At what biaxial strain in the (110) plane does the mean nearest-neighbour distance of MgO (rock salt) reach 2.1476 Å, to within 0.0010 Å? We answer this with calculations using BEEF-vdW in VASP. It should be borne in mind that the computations are limited to 0, +1.2, +2.4 and +3.6 %.

The first run, at +3.6 %, gives 2.1577 Å. Our value is too high at this stage. Since stretching a crystal usually moves its atoms apart, the next setting to try is +1.2 %, and it gives 2.1393 Å. From a linear estimate, about +2.3 % should hit the target. The closest available setting is +2.4 %, and its result is 2.1482 Å. This meets the target of 2.1476 Å within the tolerance, and the search ends after three runs.